The question here is at which strain along [110] under uniaxial stress the minimum optical phonon frequency of Ca2SiO4 (I4/mmm) reaches 186.3 cm⁻¹, within 1.0 cm⁻¹. We'll answer it with PBEsol calculations in the unnamed code. The runs are limited to 0, +0.8, +1.6 and +2.4 %, with nothing in between.

First try: 0 %, which gives 193.2 cm⁻¹.

Here the first run already used the outermost setting and landed too high. With only one side left to try, we take +1.6 %, and the result is 179.8 cm⁻¹.

A linear estimate based on the last two runs says about +0.82 %. The nearest setting we have is +0.8 %, giving 186.5 cm⁻¹.

So we're within the tolerance, and that ends the search.

Here is the whole sequence of runs, first to last.

| strain (%) | min. optical phonon at Γ (cm⁻¹) |
|---|---|
| 0 | 193.2 |
| 1.6 | 179.8 |
| 0.8 | 186.5 |